The aim is to find, among 11 crystals of space group Cm that contain phosphorus, one with a maximum zone-centre phonon frequency without LO shift of 420.1 cm⁻¹, within 10.0 cm⁻¹. Candidates are calculated one after the other with PET-OMat-S in UPET 0.3.1. From earlier calculations, the volume per atom is known for each candidate. The values are:

| candidate | volume per atom (Å³) |
|---|---|
| In4SbAs2P | 30.47 |
| In5As3P2 | 28.33 |
| Al5In3Sb4P2N2 | 23.31 |
| In6Bi2Sb3P | 35.88 |
| Al3SbAsP | 24.70 |
| TaNbP4 | 16.21 |
| GaIn2AsP2 | 25.56 |
| MgVPO6 | 12.76 |
| Al2GaAs2P | 22.65 |
| Al2GaSbP2 | 23.59 |
| WMoAs2P2 | 15.97 |

Among crystals of space group Cm that contain phosphorus, a larger volume per atom has mostly gone with a lower maximum zone-centre phonon frequency without LO shift in earlier results. The search uses this as a guide.

For TaNbP4, the first candidate, the maximum zone-centre phonon frequency without LO shift is 387.6 cm⁻¹. This is too low, so the next candidate has a smaller volume per atom: WMoAs2P2, with 15.97 Å³. It gives 419.9 cm⁻¹. With this result inside the tolerance, the crystal is identified and the search is complete after two runs.